Searching crystals that contain silver for a target density of states near the Fermi level

Candidates: 10 crystals that contain silver. Wanted: a density of states near the Fermi level of 0.89 states/eV per atom, tolerance 0.02 states/eV per atom. The density of states near the Fermi level is computed candidate by candidate with rSCAN in GPAW 26.7.0.

Table of mean nearest-neighbour distances, one per candidate, from earlier calculations:

| candidate | structure | mean nearest-neighbour distance (Å) |
|---|---|---|
| ScAgSn | half-Heusler | 2.81 |
| MgAg | CsCl type | 2.86 |
| CdAg | CsCl type | 2.89 |
| LaAg | CsCl type | 3.30 |
| LiAg | CsCl type | 2.73 |
| AgAu2Sn | P-6m2 | 2.81 |
| ScAg | CsCl type | 2.96 |
| In2Ag | antifluorite | 2.86 |
| Li2AlAg | F-43m | 2.72 |
| Mg2AgGe | F-43m | 2.92 |

Earlier results for crystals that contain silver show a trend. Those with a larger mean nearest-neighbour distance mostly have a higher density of states near the Fermi level. This guides the choice of the next candidate.

1. First: In2Ag. Result: 0.35 states/eV per atom.
2. That is too low. Next comes a crystal with a larger mean nearest-neighbour distance: LaAg, at 3.30 Å. It gives 0.88 states/eV per atom.

The target was 0.89 states/eV per atom. This crystal meets it. No further candidates are needed.